## HgSe (zinc blende): finding the biaxial strain in the (111) plane that gives the wanted maximum zone-centre phonon frequency without LO shift

This page records a search for the biaxial strain in the (111) plane that brings the maximum zone-centre phonon frequency without LO shift of HgSe (zinc blende) to 122.8 cm⁻¹ (tolerance 0.7 cm⁻¹), using PBEsol in GPAW. Runs are possible at -2.4, -1.2, 0, +1.2 and +2.4 % and at no other settings.

Starting at 0 %, I get 127.5 cm⁻¹. Too high so far. With only one point the direction is unclear, so the second run is at +1.2 %, giving 124.8 cm⁻¹.

A straight line through the last two runs reaches the target at about +2.1 %. The nearest setting available is +2.4 %, which gives 123.0 cm⁻¹. Done: +2.4 % gives 123.0 cm⁻¹, which is within tolerance, after three runs in total.